The change in volume per atom of SrCN2 (R-3m) as a function of pressure

For SrCN2 (R-3m), we search for the pressure that gives a change in volume per atom of −8.806 % within 0.400 %. The runs use PET-OMat-S in UPET. Calculations are available only at 2, 4, 6 and 8 GPa.

The first run, at 2 GPa, gives −3.690 %. The search began at an end of the available settings. That result exceeds the target. The next candidate is 6 GPa, on the only side left. It yields −8.872 %. The tolerance is met, and the search ends here. An interpolation between the runs places exactly −8.806 % at about 5.95 GPa.